We look for a crystal with a density of states near the Fermi level of 0.42 states/eV per atom, allowing 0.02 states/eV per atom. There are 13 candidates, all crystals that contain silicon. The calculations use PBE+SOC in VASP, one candidate at a time. The geometries used here were relaxed with another method, PBE. The mean atomic mass of each candidate is already known:

| candidate | mean atomic mass (u) |
|---|---|
| SiSn (I-4m2) | 73.40 |
| HfNbCo4Si4 (Cmmm) | 61.95 |
| SiPb (I-4m2) | 117.64 |
| Ta2SiGe3 (Amm2) | 101.31 |
| NbSiC2 (P-4m2) | 36.25 |
| W2SiGe3 (Amm2) | 102.28 |
| TaSiC2 (R3m) | 58.26 |
| SiGe2Sn (P3m1) | 73.01 |
| MoSiC2 (P-4m2) | 37.01 |
| V2SiGe3 (Amm2) | 57.98 |
| TaSiC2 (P-4m2) | 58.26 |
| Mo2SiGe3 (Amm2) | 72.98 |
| NbSiC2 (R3m) | 36.25 |

The rule for crystals that contain silicon is simple. A higher mean atomic mass mostly comes with a lower density of states near the Fermi level. So mean atomic mass guides the search.

1. The first candidate is HfNbCo4Si4. Its density of states near the Fermi level comes out as 0.51 states/eV per atom.
2. Above the target. The next candidate, SiSn, has a higher mean atomic mass of 73.40 u. It gives 0.42 states/eV per atom.

This crystal fits. The search stops here.